# Tuning the strain normal to the plane of Al7Te10 (R32) through the biaxial strain in the (10-10) plane

Aim: find the biaxial strain in the (10-10) plane at which Al7Te10 (R32) has a strain normal to the plane of 0.618 %, within 0.060 %, using PBEsol in VASP. Settings are limited to -1, -0.5, +0.5 and +1 %.

The search starts at +0.5 %, which gives -0.282 %.
The current result is too low. This points to -0.5 %, because a crystal that is stretched in a plane usually gets thinner across it, and the run at -0.5 % gives 0.291 %.
From the last two runs, a straight line points to about -1.07 %. Running at the nearest setting, -1 %, gives 0.608 %.
This is within tolerance of the target, so the search ends.